The task is to find the biaxial strain in the (0001) plane that brings the Fermi velocity of HfMoN2 (P-6m2) to 2.535 ×10⁵ m/s, within 0.030 ×10⁵ m/s. Each run is a PBEsol calculation in the unnamed plane-wave code. Only the settings -2, -1, 0, +1 and +2 % are open to us.

The search starts at 0 %, which gives 2.858 ×10⁵ m/s. This value is too high. One run does not show which way to go. So a second run is made at −1 %, and it gives 2.697 ×10⁵ m/s. By a linear estimate, the target lies at about −2.0 %. The nearest setting available is −2 %, which yields 2.552 ×10⁵ m/s. The target was 2.535 ×10⁵ m/s. This result lies within the tolerance, so we stop after three runs.